Finding the biaxial strain in the (100) plane that gives Al2Ru (Fddd) a chosen maximum zone-centre phonon frequency without LO shift

The question is at which biaxial strain in the (100) plane the maximum zone-centre phonon frequency without LO shift of Al2Ru (Fddd) reaches 452.02 cm⁻¹. A tolerance of 0.90 cm⁻¹ is allowed. Calculations with rev-vdW-DF2 in CP2K answer it. We can run the calculation at -1, -0.5, 0, +0.5 and +1 %, and at no other setting.

The search begins at −1 %. This gives 465.69 cm⁻¹. An extreme setting was tried first. The value there is too high. Only one direction is left open. Setting −0.5 % is run next. It yields 461.04 cm⁻¹. The linear estimate from the last two runs is about +0.47 %. We run the nearest setting, +0.5 %. The result is 451.71 cm⁻¹. This is close enough. The search is complete after three runs.